**The electron affinity of films that contain sulfur: looking for a match**

Here, 14 films that contain sulfur are candidates for an electron affinity of 3.63 eV, with a tolerance of 0.10 eV. Their electron affinities are calculated singly with PBE, run in SIESTA, until one fits. The crystal structures used here had previously been relaxed with PBEsol.

Earlier calculations provide the band gap of each candidate, as listed below.

| candidate | crystal structure | film | band gap (eV) |
|---|---|---|---|
| GaInS2(100) | Pmn2_1 | 7.6 Å | 1.073 |
| Ga2S3(010) | Cc | 9.6 Å | 2.067 |
| ZnS(11-20) | P6_3mc | 3.8 Å | 3.614 |
| ZrS2(001) | P2_1/c | 12.4 Å | 1.002 |
| Ag8SO3(111) | – | 11 Å, S at the surface | 0.648 |
| LiGaSeS(100) | Pmn2_1 | 3.9 Å | 2.459 |
| Zn2CdHgS4(010) | Cm | 5.9 Å | 2.353 |
| Sr2MgB2S6(100) | C2/m | 9.7 Å | 1.604 |
| ZrSnS4(110) | – | 8 Å, S at the surface | 0.892 |
| Zn2TeS(11-20) | R3m | 8.1 Å | 2.204 |
| TiCdCu2S4(100) | I-42m | 5.4 Å | 1.382 |
| KNa2SbS4(001) | I-42m | 11.7 Å | 2.241 |
| Zr3Sn3Te2S10(110) | – | 8 Å, Te at the surface | 0.286 |
| SnSO(001) | P2_13 | 5.7 Å | 0.457 |

In films that contain sulfur, as earlier calculations show, a larger band gap mostly coincides with a smaller electron affinity. The search takes this tendency as its guide.

The first calculation, for SnSO(001), yields 5.40 eV.

With the value above the target, KNa2SbS4(001) is chosen for its larger band gap of 2.241 eV. Its result is 3.64 eV.

With this value close to 3.63 eV, the search has found its crystal after two runs.